## Search over biaxial strain in its plane for the wanted band gap of Sb2TeSe2 (single layer)

The question for Sb2TeSe2 (single layer) is at which biaxial strain in its plane its band gap reaches 0.633 eV, within 0.020 eV. We are answering it with rev-vdW-DF2 calculations in CP2K 2026.2. For now, the set of settings we can run is limited to 0, +1.5, +3 and +4.5 %.

First up is the run at 0 %, which gives 0.786 eV. A value that is too high from the very end of the range narrows things down to one side. Our next run therefore used +1.5 %, and it returned 0.634 eV. With that inside the tolerance, we can stop. The search used two runs altogether.